## Picking out a crystal with the right density of states near the Fermi level from crystals that contain mercury

Which of these 8 crystals that contain mercury has a density of states near the Fermi level of 0.704 states/eV per atom, to within 0.020 states/eV per atom? To find out, we calculate the density of states near the Fermi level for one candidate at a time, using MS2 in GPAW. Before we begin, it helps to look at the volume per atom of each candidate. The values come from earlier calculations and are shown below.

| candidate | structure | volume per atom (Å³) |
|---|---|---|
| Li3Hg | Fm-3m | 17.0 |
| SrHg | CsCl type | 31.2 |
| LiHg | CsCl type | 17.4 |
| CaHg | CsCl type | 26.5 |
| AgHg | CsCl type | 18.8 |
| BaHg | CsCl type | 35.7 |
| LaHg | CsCl type | 29.0 |
| HgSe | rock salt | 23.1 |

When we choose among the candidates, a pattern from earlier results helps. In crystals that contain mercury, those with a larger volume per atom mostly also have a higher density of states near the Fermi level.

1. Our first choice is LiHg, and the calculation gives 0.290 states/eV per atom.
2. Since the value is too low, a crystal with a larger volume per atom is chosen next. This is CaHg, with 26.5 Å³, and it gives 0.545 states/eV per atom.
3. A linear estimate from the last two results suggests a volume per atom of about 32.2 Å³. Among the crystals still left, SrHg is nearest, at 31.2 Å³. Its result is 0.639 states/eV per atom.
4. From a straight line through the two most recent results, we aim for a volume per atom of about 34.4 Å³. The nearest candidate left is BaHg, at 35.7 Å³, and the calculation gives 0.715 states/eV per atom.

Because this result is within the tolerance, this crystal is the one we were looking for.